Screening crystals of space group Cm for minimum direct gap

Exercise: which of 12 crystals of space group Cm has a minimum direct gap of 0.6 eV, within 0.1 eV? The minimum direct gap is calculated one candidate at a time with PBEsol in Quantum ESPRESSO 7.5. The table lists the volume per atom of every candidate, taken from earlier calculations.

```
candidate    volume per atom (Å³)
ZrWMoO8                      16.5
AlGaSe3                      22.0
NaLaZr2O6                    13.9
Zn3CdSe4                     23.7
Zn4Te3S                      25.6
ScGaIn4N6                    14.4
KPH2SO3                      14.1
Zn2MoSiO7                    12.0
Al3SbAsP                     23.9
Y3Sc2GaN6                    12.5
Sc3InO6                      12.2
Zn2Cd2TeSe3                  26.5
```

In earlier results for crystals of space group Cm, crystals with a larger volume per atom mostly have a smaller minimum direct gap. This rule, which applies to crystals of space group Cm, directs the search.

1. Start with Sc3InO6. The result is 3.7 eV.
2. The result exceeds the target. We therefore choose Al3SbAsP, whose volume per atom is larger (23.9 Å³), and obtain 0.8 eV.
3. From the last two results, a linear estimate gives a volume per atom of roughly 24.7 Å³. Among the candidates left, Zn4Te3S is nearest with 25.6 Å³. The result is 0.6 eV.

The target is met by Zn4Te3S, which gives 0.6 eV. This required three runs.